# Which of the crystals of space group Imm2 has the wanted effective electron mass

Here the question is which of 9 crystals of space group Imm2 gives an effective electron mass of 0.410 mₑ. A deviation of 0.010 mₑ is allowed. The effective electron mass is calculated candidate by candidate, using PBE in VASP 6.6.1. Each candidate's band gap comes from an earlier calculation. The table gathers these values.

| candidate | band gap (eV) |
|---|---|
| Hf3Ge3N8 | 0.8 |
| BaMgMnO3 | 1.0 |
| AlB2N3 | 3.1 |
| MgAl2In2CdS8 | 1.9 |
| LaAl2BiO6 | 3.0 |
| Al6GaAs6N | 1.0 |
| Al5SbAs3P | 1.1 |
| Y2AlIn2N5 | 1.3 |
| AlGaTlP3 | 0.7 |

Earlier results cover crystals of space group Imm2. In them, the effective electron mass is mostly larger where the band gap is larger. This helps decide which candidate to try.

First comes AlGaTlP3. Its result is 0.071 mₑ. That is too low. So the next crystal should have a larger band gap. The choice is LaAl2BiO6, with a band gap of 3.0 eV. It gives 0.377 mₑ. The result is below the target. A crystal with a larger band gap is needed. AlB2N3 has a band gap of 3.1 eV, and it gives 0.405 mₑ. The value lies within the tolerance. The crystal we wanted has been found.